For BaSrTe2 (R-3m), which strain along [11-20] under uniaxial stress gives a volume per atom of 41.30 Å³? Within 0.04 Å³ is close enough. Calculations with r2SCAN in the unnamed code will tell. Only a fixed set of settings is allowed: -1.5, 0, +1.5 and +3 %.

We start at 0 %. The result is 40.79 Å³. So far the value is too low. Since stretching a crystal usually gives it more volume, the search moves to +1.5 %. The result is 41.05 Å³. From the last two runs, a linear estimate gives roughly +2.9 %. The closest setting we can use is +3 %. There the value is 41.31 Å³. That lies within the tolerance. The search is complete after three runs.

Here are all the runs from this section, listed in the order they were made.

```
strain (%)  volume per atom (Å³)
0                          40.79
1.5                        41.05
3                          41.31
```